We want to find the share of Ga replaced by In at which the mean nearest-neighbour distance of Ga3AlAs4 (P-43m) reaches 2.485 Å, within 0.004 Å. To answer this, we run r2SCAN calculations in VASP. The settings open to us are limited to 0, 33.3, 66.7 and 100 %, so only these can be considered.

A first run at 0 % gives a value of 2.453 Å. Since the first run sat at an extreme setting and gave too low a value, only one direction is left to search. The next run used 33.3 %. It gave 2.486 Å.

This is within the tolerance, so the search ends here. An interpolation between the runs places 2.485 Å exactly at about 32.3 %.